The target was a mean nearest-neighbour distance of 2.53 Å, with a tolerance of 0.04 Å, and the candidates were 13 crystals that contain indium. Each run used PBE+D3 in SIESTA 5.4.2 and covered a single candidate.

Before any runs were made, the mean atomic mass of every candidate was available, and the table listed it.

| candidate | structure | mean atomic mass (u) |
|---|---|---|
| In3As2P | P3m1 | 88 |
| InSe | C2/m | 97 |
| In3Sb3Te5SeS3 | Cm | 102 |
| Ga2InSb2As | P3m1 | 95 |
| InAgP2O6 | C2 | 38 |
| InCuO2 | P6_3/mmc | 53 |
| AlIn2P3 | P3m1 | 58 |
| In2TeSe | R3m | 109 |
| Ga3In2As5 | C2 | 81 |
| InS | R3m | 73 |
| InBi2SbTe6 | Pm | 142 |
| In2Ag3BiO6 | C2/m | 72 |
| In2SbAs | P3m1 | 107 |

The choice was guided by earlier results for crystals that contain indium: among them, a higher mean atomic mass mostly came with a larger mean nearest-neighbour distance. The first candidate was In2SbAs, whose mean nearest-neighbour distance came out as 2.73 Å. Since the last result was too high, a candidate with a lower mean atomic mass was taken. For Ga2InSb2As (95 u), 2.62 Å was obtained. Drawing a straight line through the last two results, we estimated that the target lay at a mean atomic mass of about 85 u. The closest remaining candidate was In3As2P (88 u), which gave 2.62 Å. The last value exceeded the target, so Ga3In2As5, with its lower mean atomic mass of 81 u, was calculated next, giving 2.53 Å. This crystal fell within the tolerance, so the search was complete after four runs.